Using LAMMPS 22 Jul 2025 and EAM, the density of 11 crystals of space group Fm-3m is calculated candidate by candidate until one reaches 8.63 g/cm³ within 0.50 g/cm³.

The mean atomic mass of each candidate is already known and listed below.

| candidate | mean atomic mass (u) |
|---|---|
| TaNi3 | 89.3 |
| AuMo3 | 121.2 |
| Mg7Ta | 43.9 |
| Co3Pd | 70.8 |
| CoCu3 | 62.4 |
| FeNi6Pt | 75.4 |
| Ag6Mo | 106.2 |
| Fe7Co | 56.2 |
| Al7Pt | 48.0 |
| Au3W | 193.7 |
| AuW3 | 187.1 |

Here we rely on earlier results for crystals of space group Fm-3m, in which a higher mean atomic mass mostly goes together with a higher density. We begin with FeNi6Pt and obtain 11.31 g/cm³. Too high, then. Next is Mg7Ta, whose mean atomic mass of 43.9 u is lower, and it yields 3.33 g/cm³. From a linear estimate, the target corresponds to a mean atomic mass near 64.8 u. The closest remaining crystal is CoCu3, at 62.4 u, and its result is 8.49 g/cm³. Since this crystal meets the target, the search is complete after three runs.